Our aim was to locate the biaxial strain in the (001) plane at which La3YO6 (Cm) has a mean nearest-neighbour distance of 2.3546 Å, allowing a deviation of 0.0008 Å, and we did this through a series of PET-OMat-S calculations in UPET. Our runs are restricted to -2, -1, 0, +1 and +2 %, which means any answer must come from among these points.

The first run, at −2 %, gave 2.3381 Å. Since stretching a crystal usually moves its atoms apart, and the value found so far was too low, the search shifted to −1 %, where the result was 2.3441 Å.

Following a straight line through the previous two results, we expected to meet the target at about +0.7 %. The closest available setting, +1 %, gave 2.3519 Å. The last two runs, joined by a straight line, point to about +1.7 %. At +2 %, the nearest setting we could use, the calculation gave 2.3547 Å. The result matches the target of 2.3546 Å within the tolerance, and with four runs made the search was finished.